This workflow searches 12 crystals that contain strontium for an elastic constant C11 of 64 GPa, accepting results within 9 GPa. Each candidate is calculated in turn with SevenNet-0 in SevenNet.

The mean nearest-neighbour distance of each candidate is known from earlier calculations and is listed below.

```
candidate,structure,mean nearest-neighbour distance (Å)
Sr2TiN2F2,I4/mmm,2.252
Sr2Ir3O8,R-3m,2.094
Sr2TiN2Cl2,I4/mmm,2.419
BaSrTiNbO6,F-43m,2.188
BaSr2Hf3O9,P-3m1,2.240
Sr6TeCN2,P4/mmm,2.748
KSrTi2O6,P4/mmm,2.136
Sr2IrSnO6,P4/mmm,2.185
Sr2TaFeO6,P4/mmm,2.128
Sr2HfSnO6,P4/m,2.194
SrZrS2F2,P4mm,2.511
Sr4Bi2O,I4/mmm,2.892
```

Earlier results for crystals that contain strontium show that those with a larger mean nearest-neighbour distance mostly have a lower elastic constant C11, and this guides the choice of the next candidate. First, KSrTi2O6 is calculated, giving 261 GPa. As the value exceeds the target, a crystal with a larger mean nearest-neighbour distance is chosen next. This is Sr6TeCN2, at 2.748 Å, and the result is 81 GPa. From the last two results, a linear estimate places the target at about 2.806 Å in mean nearest-neighbour distance. Among those left, Sr4Bi2O is nearest, with 2.892 Å, and returns 53 GPa. The search ends here without a match. On the basis of the results so far and the rule guiding the search, the wanted crystal should have a mean nearest-neighbour distance between 2.748 Å and 2.892 Å, but none of the candidates not yet calculated falls in that range. The closest result was that of Sr4Bi2O, at 53 GPa.